The question here concerns BeO (wurtzite): for what strain along [0001] under uniaxial stress is its minimum direct gap equal to 8.410 eV, within 0.020 eV? I address it with r2SCAN, as implemented in GPAW 26.7.0. The atomic positions and cell shapes are those obtained by an earlier relaxation with PBEsol. The available data are limited to the settings -1.6, -0.8, 0, +0.8 and +1.6 %.

The first run, at -0.8 %, gives 8.523 eV. The result exceeds the target. To learn which way to proceed, I ran a second calculation at -1.6 %, with the result 8.538 eV. Since the last change took the value further from the target, I went to the opposite side, to 0 %, where the result is 8.498 eV. The last step went in the right direction but not far enough, so I moved further, to +1.6 %. This gives 8.351 eV. The straight line through the previous two results meets the target near +0.96 %. I chose +0.8 % as the closest setting and obtained 8.448 eV. Since the results for +0.8 % and +1.6 % enclose the target of 8.410 eV and no setting lies between these two, the search cannot go further, although neither result is within the tolerance. A linear estimate puts the target at about +1.11 %. The best available setting is +0.8 %, with 8.448 eV.